This search looked among 13 films that contain aluminium for one with an ionisation energy of 5.287 eV, within 0.090 eV, calculating one candidate after another with HSE06 in VASP. Before these calculations, the structures had been relaxed with PBE. For each candidate the band gap was known from earlier calculations, as listed in the following table.

```
candidate,crystal structure,film,band gap (eV)
CaMgAl4Si4(11-20),–,"8 Å, Mg at the surface",0.535
AlIn2As3(11-20),P3m1,6.4 Å,1.096
ZnAlInS4(11-20),R3m,4.0 Å,2.701
Sc3Al2InN6(11-20),–,"9 Å, In at the surface",1.440
Al5B5As8P2(11-20),–,"9 Å, P at the surface",1.031
Al5AsP3N(100),–,"8 Å, N at the surface",2.047
InAlN2(11-20),P3m1,6.7 Å,2.129
AlInCdO4(11-20),R3m,6.7 Å,2.620
ScAlN2(110),P4/mmm,6.5 Å,2.248
AlInSbAs(11-20),R3m,6.6 Å,0.901
AlBAs2(11-20),R3m,7.4 Å,1.392
Al4GaP5(100),I-4m2,7.8 Å,2.153
AlGa2SbP2(11-20),P3m1,6.1 Å,0.881
```

The candidates were ordered using earlier results for films that contain aluminium: in those, a larger band gap mostly meant a higher ionisation energy.

For Al4GaP5(100), the first candidate, the ionisation energy came out as 6.192 eV. The result was too high. Next came AlBAs2(11-20), with a smaller band gap of 1.392 eV, which gave 5.543 eV. From the last two results, a linear estimate placed the target near a band gap of 1.092 eV. The candidate closest to this, AlIn2As3(11-20) with 1.096 eV, gave 5.505 eV. The value was above the target. A smaller band gap was needed, and AlInSbAs(11-20), at 0.901 eV, gave 5.348 eV. This was the crystal that was sought, and the search stopped after four runs.